This section identifies which of 12 crystals with the rock-salt structure has a Young's modulus of 284 GPa, within 10 GPa. The Young's modulus is calculated for one candidate at a time with PET-OMat-S in UPET.

The mean nearest-neighbour distance of every candidate is known from earlier calculations and is given in the following table.

\begin{tabular}{lr}
\hline
candidate & mean nearest-neighbour distance (Å) \\
\hline
HfAs & 2.710 \\
NaH & 2.415 \\
BeO & 1.831 \\
CsF & 3.059 \\
GaN & 2.138 \\
PbS & 3.002 \\
CoO & 2.145 \\
YBi & 3.170 \\
SnP & 2.799 \\
HgS & 2.790 \\
NiO & 2.113 \\
NaCl & 2.847 \\
\hline
\end{tabular}

In earlier work on crystals with the rock-salt structure, crystals with a larger mean nearest-neighbour distance were mostly found to have a lower Young's modulus. The search uses this tendency to select candidates.

HgS is taken first and gives 58 GPa. The value lies below the target. The search therefore moves to NiO, with a smaller mean nearest-neighbour distance of 2.113 Å, and obtains 231 GPa. Following a straight line through the two most recent results leads to a mean nearest-neighbour distance near 1.906 Å. The next candidate is therefore BeO, at 1.831 Å, giving 279 GPa. With its result inside the tolerance, this crystal is the one sought, and no further candidates are examined.